One at a time, candidates from 9 crystals of space group R-3m are calculated with PET-OMAD-S in UPET 0.3.1, until one shows a Debye temperature of 246.0 K within 30.0 K. The mean atomic mass of each candidate is already known and is listed below:

```
candidate	mean atomic mass (u)
AlInBi2	139.94
Ta2Nb3As5	101.52
GaSb	95.74
Al2Cu5Rh	59.33
ScAl2GaN4	28.08
Sr2NCl	56.17
Ti4MoN5	35.75
CsYSe2	94.94
TiAl2B6	18.52
```

Earlier results for crystals of space group R-3m show that those with a higher mean atomic mass mostly have a lower Debye temperature. This guides the choice of the next candidate.

1. The first candidate is Sr2NCl, with a Debye temperature of 318.3 K.
2. That is too high, so a crystal with a higher mean atomic mass comes next: Al2Cu5Rh, whose mean atomic mass is 59.33 u. It gives 296.2 K.
3. To bring the value down, a crystal with a higher mean atomic mass is chosen: CsYSe2, at 94.94 u. It gives 226.2 K.

This is the crystal the search was looking for, found after three runs.